Target band gap in crystals that contain arsenic: candidate search

The question is which of 11 crystals that contain arsenic reaches a band gap of 0.5 eV within 0.1 eV. Calculations with r2SCAN+D3(BJ) in the unnamed plane-wave code address one candidate at a time.

Candidates, with mean atomic mass as already known:

| candidate | mean atomic mass (u) |
|---|---|
| Al2GaAs2P (Cm) | 50.75 |
| In2AsP (R3m) | 83.88 |
| Ga5AsP4 (Imm2) | 54.74 |
| GaInAsP (Cm) | 72.61 |
| Ga4AsP3 (Cm) | 55.84 |
| Zn2SiGeAs4 (I-4) | 66.40 |
| AlGa2As2P (P3m1) | 57.87 |
| MgAsSe3 (R-3) | 67.23 |
| Sc2Bi2AsCl (P3m1) | 103.04 |
| Ga5AsP3N (Imm2) | 53.05 |
| Sb2As2Te3S3 (C2/m) | 87.23 |

Among crystals that contain arsenic, a higher mean atomic mass mostly goes with a smaller band gap, according to earlier results. The search uses this.

First candidate: Al2GaAs2P. Its band gap is 1.7 eV.

Too high. Next is In2AsP, with the higher mean atomic mass of 83.88 u, giving 0.5 eV.

This crystal matches the target of 0.5 eV. The search ends after two runs.